For LiAlGe (half-Heusler), I searched for the share of Ge replaced by Si that gives a lattice parameter a of 5.9132 Å within 0.0030 Å, using calculations with PBEsol in VASP. My calculations are limited to the settings 0, 25, 50, 75 and 100 %.

For a starting point I chose 100 %. This gave 5.8978 Å. The starting setting was already at the limit of the range, and the value was too low, so only one direction was left to search. The run with 50 % gave 5.9252 Å. Using the last two runs for a linear estimate, I expected the target at roughly 72 %. At 75 %, the closest setting I had, the result was 5.9126 Å. That is close enough to the target of 5.9132 Å, and the search ended after three runs.

The table below lists all of my runs in the order I made them.

| share replaced (%) | a (Å) |
|---|---|
| 100 | 5.8978 |
| 50 | 5.9252 |
| 75 | 5.9126 |